### Setting the work function of TaMoS4 (single layer) by varying the biaxial strain in its plane

This part of the report searches for the biaxial strain in its plane that gives TaMoS4 (single layer) a work function of 6.157 eV, within 0.007 eV, based on calculations with r2SCAN in GPAW 26.7.0. The crystal structures used here had already been relaxed with PBEsol before these calculations were carried out. Only the settings 0, +1.5, +3 and +4.5 % were available for the runs.

At 0 %, the first calculation gives 6.100 eV. A value below the target was obtained in the first run, which used a setting at one end of the range. The search is therefore continued on the one remaining side, with +3 %. The result is 6.173 eV. With the target between the results for 0 % and +3 %, the setting +1.5 %, which lies between these two, was tried next and gives 6.137 eV. Neither +1.5 % nor +3 % meets the tolerance, although the target of 6.157 eV lies between their results and the two settings are neighbours. The closest result is 6.173 eV, from +3 %. Drawing a straight line between both results gives about +2.3 % for the target.